Our target is a transverse strain of -0.3 % for LaGa2Ag3O6 (C2/m), within 0.1 %, and the setting to vary is the strain along [100] under uniaxial stress. Each run is an HSE06 calculation in the unnamed plane-wave code. Only certain settings are open to the calculations here, namely -2, -1, +1 and +2 %.

A first calculation at +2 % comes out at -0.5 %. Because a crystal that is stretched in one direction usually shrinks across it, a value that is too low points towards -1 %. Running that setting yields 0.3 %.

On a straight line through the last two points, the target falls at about +1.2 %. The closest setting we can use is +1 %, and it yields -0.2 %. This falls within the tolerance of the target, and the search ends after three runs.